This section concerns the strain along [11-20] under uniaxial stress needed for the volume per atom of ScGaN2 (R-3m) to reach 10.37 Å³, within a tolerance of 0.01 Å³. I ran PBEsol calculations in VASP at successive settings. Calculations can be carried out only at the following settings: -3, -1.5, 0, +1.5 and +3 %.

My first run used +3 % and gave a value of 10.46 Å³. Given that stretching a crystal usually gives it more volume, and that the value so far was too high, the appropriate next setting was 0 %. At this setting I found 10.30 Å³. The last two runs, joined by a straight line, point to about +1.3 %. At +1.5 %, the closest available setting, I obtained 10.37 Å³. This is close enough to 10.37 Å³ to fall within the tolerance, so no further runs were needed.